At which biaxial strain in the (001) plane does the strain normal to the plane of NbWSi2Ge2 (C2/m) come to 1.0 %, within 0.1 %? We answer this with PET-MAD-S 1.6 calculations in UPET 0.3.1. Calculations are available only at -1.6, -0.8, +0.8 and +1.6 %.

The calculation at -0.8 %, the starting point, gives 0.5 %.

It is known that a crystal that is stretched in a plane usually gets thinner across it. As the result was too low, the search moved to -1.6 % and obtained 1.0 %. This result lies within the tolerance, which ends the search after two runs.